For GaAlN2 (P3m1), the pressure is varied until the band gap equals 4.60 eV within 0.02 eV. Each run uses HSE06@PBE in GPAW. Structural relaxation was done in advance, with PBEsol. Only the settings 0, 3, 6, 9 and 12 GPa are accessible to the calculations.

Run 1 is made at 0 GPa. Result: 4.22 eV. The first run used the outermost setting and gave a value that is too low. Only settings on one side remain, so the next run uses 6 GPa. It gives 4.47 eV. The last two runs define a straight line that meets the target at about 9.1 GPa. At 9 GPa, the nearest setting available, the result is 4.59 eV. The value is within the tolerance. The search ends.

The following table records each run in the sequence in which it was performed.

| pressure (GPa) | band gap (eV) |
|---|---|
| 0 | 4.22 |
| 6 | 4.47 |
| 9 | 4.59 |